In this part I wanted to find out at which thickness of a film with (10-10) faces the density of states near the Fermi level of AuSn (NiAs type) reaches 0.659 states/eV per atom, within 0.010 states/eV per atom. To answer this I ran calculations with PBE in GPAW. I could only run the calculations at 3.8, 7.6, 11.5 and 15.3 Å.

The first calculation was at 11.5 Å, and the result was 0.529 states/eV per atom. The first result was too low. To see which direction would bring it up, I also calculated at 3.8 Å and got 0.661 states/eV per atom. Since this lies within the tolerance, I took it as the final result and stopped.